I searched for the thickness of a hydrogen-capped film with (001) faces that gives Ge (P4_32_12) a surface energy relative to the bulk and H2 of 0.442 J/m², accepting a deviation of 0.003 J/m². All runs used PBE with VASP. Calculations can only be run at the following settings: 3.6, 5.3, 7.1 and 8.9 Å.

At 5.3 Å, the calculation gives 0.418 J/m². This falls short of the target. To find out which direction raises it, a second run at 3.6 Å was made, giving 0.299 J/m². The last step went the wrong way, so the next run was at 7.1 Å, on the other side. It gave 0.441 J/m². This lies within the tolerance, so the search ends here.